The aim is to find which of 11 crystals that contain platinum has a minimum direct gap of 0.476 eV, within 0.080 eV. The minimum direct gap is calculated with PBE in CP2K 2026.2, one candidate at a time. Each candidate's volume per atom, as obtained in earlier calculations, is given in the table.

```
candidate              volume per atom (Å³)
K2PtI6 (Fm-3m)                         41.9
Rb2PtI6 (Fm-3m)                        43.4
PtPbCl6 (R-3m)                         34.3
Sr3ZnPtO6 (R-3c)                       14.2
ZrPtGe (half-Heusler)                  20.0
Sr3MgPtO6 (R-3c)                       14.2
PtSi3P2 (P1)                           17.4
PtSnS (P2_13)                          20.0
Sr3CdPtO6 (R-3c)                       14.9
PtPbBr6 (R-3m)                         42.9
Cs4PdPtF12 (R-3m)                      22.4
```

In crystals that contain platinum, earlier results link a larger volume per atom mostly to a smaller minimum direct gap. This trend guides which candidate comes next. The minimum direct gap of PtSnS, the first candidate, comes out as 0.960 eV. Too high, so we move to a larger volume per atom: PtPbCl6, with 34.3 Å³, gives 1.492 eV. The result for PtPbCl6 moved away from the target, against the rule of thumb, so the volume per atom does not decide alone. The search continues. To lower the result, Rb2PtI6 is chosen for its larger volume per atom of 43.4 Å³. It gives 0.479 eV. The result meets the target of 0.476 eV within tolerance, and the search ends with this crystal after three runs.